We want to find the biaxial strain in the (0001) plane that brings the electronic permittivity of SiC (P6_3mc) to 7.48, give or take 0.01, using PBEsol in VASP. Runs can be done at 0, +1.5, +3 and +4.5 %, but not at any setting in between or beyond.

We start at 0 % and get 7.21. The value from the first run, taken at one end of the settings, is too low. Settings on one side are all that is left to try. Next comes +3 %, giving 7.37. A linear estimate from the last two runs points to about +5.1 %. We use +4.5 %, the nearest setting we can run, and obtain 7.48. This lies within the tolerance, and we stop here after three runs.